A search over pressure for a chosen basal-plane Drude plasma energy of Ta2C (CdI2 type)

Calculations with r2SCAN in the unnamed code were used to determine at which pressure the basal-plane Drude plasma energy of Ta2C (CdI2 type) came to 3.702 eV, within 0.006 eV. Runs were possible at 0, 3, 6 and 9 GPa and at no intermediate or further settings.

The first run, at 0 GPa, gave 3.665 eV. Since the first run was at the limit of the range and gave too low a value, every remaining candidate lay on one side of it. The following run used 6 GPa and returned 3.744 eV.

A linear estimate from the last two runs put the target at about 2.8 GPa, so the next run was made at the nearest available setting, 3 GPa. It gave 3.703 eV. Since this fell within the tolerance, the search stopped after three runs.